## Finding a match for a given shear modulus in crystals of space group Cm that contain germanium

Which of these 12 crystals of space group Cm that contain germanium has a shear modulus of 29.90 GPa, within 2.00 GPa? We calculate the shear modulus one candidate at a time, using SevenNet-0 in SevenNet.

The table lists the formation energy for each candidate, from earlier calculations.

```json
[
  {"candidate": "Y2HfGeO7", "formation energy (eV/atom)": -3.096},
  {"candidate": "Si4Ge5Sn", "formation energy (eV/atom)": 0.013},
  {"candidate": "VMo2Si5Ge", "formation energy (eV/atom)": -0.455},
  {"candidate": "Y2SiGeO7", "formation energy (eV/atom)": -2.947},
  {"candidate": "Sc2SiGeO7", "formation energy (eV/atom)": -2.892},
  {"candidate": "Mg3In2GeO8", "formation energy (eV/atom)": -2.112},
  {"candidate": "In2Cd3GeO8", "formation energy (eV/atom)": -1.360},
  {"candidate": "La2SiGeO7", "formation energy (eV/atom)": -2.924},
  {"candidate": "Si5Ge3PbC3", "formation energy (eV/atom)": 0.233},
  {"candidate": "W2MoSi3Ge3", "formation energy (eV/atom)": -0.254},
  {"candidate": "Cu4SiGeTe6", "formation energy (eV/atom)": -0.119},
  {"candidate": "SiGe8Sn", "formation energy (eV/atom)": 0.014}
]
```

Earlier results for crystals of space group Cm that contain germanium show that a higher formation energy mostly goes with a lower shear modulus. This guides the choice. Start: SiGe8Sn, with a shear modulus of 13.03 GPa. Too low. Next is a crystal with a lower formation energy: In2Cd3GeO8, at -1.360 eV/atom. It gives 27.35 GPa. The value falls short. A crystal with a lower formation energy should help. Mg3In2GeO8, at -2.112 eV/atom, gives 52.21 GPa. Search closed. Based on the results so far and the search rule, the target crystal should have a formation energy between -2.112 eV/atom and -1.360 eV/atom. No untried candidate falls in that range. The closest result was that of In2Cd3GeO8, at 27.35 GPa.